Which of 16 crystals of three elements has an extinction coefficient at 193 nm of 1.59, within 0.09? The extinction coefficient at 193 nm is calculated for one candidate at a time, with LAK in VASP 6.6.1.

The table below gives the band gap for each candidate. The values come from earlier calculations.

```
candidate                  band gap (eV)
MgGeP2 (I-42d)                       2.1
Al8Pt3Ru5 (Pm-3m)                    0.0
Al8Pt5Ru3 (Pm-3m)                    0.0
NbCo2Ag (Heusler)                    0.0
MgSiO3 (Cmcm)                        6.2
ZnGeO3 (R3c)                         2.5
SrTiO3 (cubic perovskite)            2.4
Li2GaRh (F-43m)                      0.0
NiIrGe2 (Pmc2_1)                     0.0
ZnSiO3 (R3c)                         4.6
W3MoO12 (I4mm)                       0.8
Li2AlRh (F-43m)                      0.0
Mg2PN3 (Cmc2_1)                      4.7
Al8Pt7Ru (Pm-3m)                     0.0
CuInS2 (P-4m2)                       0.5
Mg4Se3O (Pm-3m)                      2.2
```

We choose by band gap. For crystals of three elements, a larger band gap has mostly gone with a lower extinction coefficient at 193 nm.

First candidate: NbCo2Ag. Result: 1.82. Above the target. The next candidate, CuInS2, has a larger band gap of 0.5 eV. It gives 1.68. This crystal matches the target. The search ends.